This search looks for a crystal with an elastic constant C11 of 119 GPa, within 8 GPa, among 12 crystals that contain arsenic. Each candidate in turn gets a MACE-MPA-0 calculation in MACE. The following table lists the volume per atom for each candidate, taken from earlier calculations.

```
candidate	structure	volume per atom (Å³)
GaIn3Sb2As2	P3m1	31.54
Mn3Co3Sb2As	P-62m	14.72
YSc2Al2As5	R3m	20.56
Ti2AsC	R-3m	13.29
GaIn3As2N2	P3m1	20.81
CdCoAs	P4/nmm	16.96
Li2TaAsO6	P4/m	10.63
AlGa4As5	I-4	23.58
EuAl2GaAs	P3m1	22.87
Ga8Sb3As3P2	P3m1	25.26
Al3B2As3P2	R3m	18.80
Al2InAsP2	P3m1	23.37
```

The search draws on earlier results for crystals that contain arsenic, which show that a larger volume per atom mostly comes with a lower elastic constant C11.

1. First, we calculate Al3B2As3P2 and obtain 136 GPa.
2. Too high, so we turn to YSc2Al2As5, whose volume per atom of 20.56 Å³ is larger. It gives 129 GPa.
3. The last two results suggest, by a linear estimate, a volume per atom of about 23.07 Å³, so the next candidate is EuAl2GaAs (22.87 Å³). Its result is 76 GPa.
4. Joining the last two results by a straight line gives a volume per atom of roughly 21.00 Å³. We take GaIn3As2N2 (20.81 Å³), the nearest candidate left, and obtain 118 GPa.

That identifies the crystal in question, which ends the search after four runs.